# Identifying a crystal with a target density among crystals that contain potassium

The task was to identify which of 9 crystals that contain potassium has a density of 6.117 g/cm³ within 0.100 g/cm³. The density was computed successively for individual candidates with PET-OMAD-S in UPET.

For all candidates, the mean atomic mass is known in advance, as listed below.

```
candidate	mean atomic mass (u)
K6ZnCdH10 (I-42m)	23.5
K2TaNbO6 (Fm-3m)	44.8
K4AgAuSbAs (Cm)	82.2
KCdBi (P4/nmm)	120.2
K2Sb4S7 (C2/c)	60.7
KMg4As2P (P4/mmm)	39.6
KNaSe (half-Heusler)	47.0
KNaNbSbO6 (F-43m)	37.3
KCaF3 (cubic perovskite)	27.2
```

Earlier results for crystals that contain potassium show that those with a higher mean atomic mass mostly have a higher density. This trend was used to guide the choice among the candidates.

1. The first candidate, KCaF3, gives a density of 2.643 g/cm³.
2. To raise the result, we selected a crystal with a higher mean atomic mass: K4AgAuSbAs, at 82.2 u. Its calculation yields 4.428 g/cm³.
3. With the value below the target, the search moved to KCdBi, a crystal with a higher mean atomic mass (120.2 u), which gives 6.080 g/cm³.

With the tolerance met, this crystal is identified as the one sought.